# Crystals of space group R3m: selection by minimum direct gap

Among 12 crystals of space group R3m, a crystal with a minimum direct gap of 4.118 eV, to within 0.100 eV, was sought. Candidates were calculated one after another with HSEsol, using VASP. The calculations used structures that had previously been relaxed with r2SCAN.

The following table gives the mean atomic mass of each candidate, which was known before the search began.

| candidate | mean atomic mass (u) |
|---|---|
| WSiSn2O8 | 48 |
| SiC | 20 |
| Si7Sn3 | 55 |
| Al5SbAs2P2 | 47 |
| MgSnN2 | 43 |
| AlGa4P5 | 46 |
| Al4GaSb5 | 79 |
| SiGe | 50 |
| Al3In2P5 | 47 |
| Sc3AlInN5 | 35 |
| Tl3AsSe3 | 132 |
| YSc2Al2N5 | 30 |

For crystals of space group R3m, previous results indicated that the mean atomic mass and the minimum direct gap mostly moved in opposite directions, those with a higher mean atomic mass having a smaller minimum direct gap. This informed the selection. The search began with SiGe, which gave a minimum direct gap of 1.424 eV. Being too low, the result led to the choice of SiC, a crystal with a lower mean atomic mass of 20 u, which yielded 4.157 eV. With this result the search was complete, as the crystal met the target.